The task is to find, among 11 crystals of four elements, one with a Debye temperature of 223 K to within 20 K. I run PBE in VASP for one candidate after another.

Below, each candidate is listed with its mean atomic mass, which I already have.

| candidate | structure | mean atomic mass (u) |
|---|---|---|
| Sr2TiPbO6 | P4mm | 52.63 |
| ZrTiPd2Sn2 | P-4m2 | 98.23 |
| Mg2ZnCdSe4 | P-42m | 67.79 |
| TaMnAlNi | F-43m | 80.39 |
| Sc2InCuO4 | P-6m2 | 41.53 |
| HfSiCN | P4/mmm | 58.15 |
| NaLiNb2O4 | P-3m1 | 34.97 |
| Cd3HgSeS3 | P3m1 | 89.12 |
| Mg2TiGeO6 | R3 | 26.51 |
| SnPb3Se2S2 | Pmmm | 120.30 |
| ScAlInN3 | P3m1 | 38.13 |

The choice follows what earlier results show for crystals of four elements, namely that the Debye temperature tends to fall as the mean atomic mass rises.

1. For ZrTiPd2Sn2, the first candidate, the Debye temperature comes out as 310 K.
2. That is too high, so I take a crystal with a higher mean atomic mass next: SnPb3Se2S2, whose mean atomic mass is 120.30 u. It gives 219 K.

This is the crystal I was looking for, so the search ends here.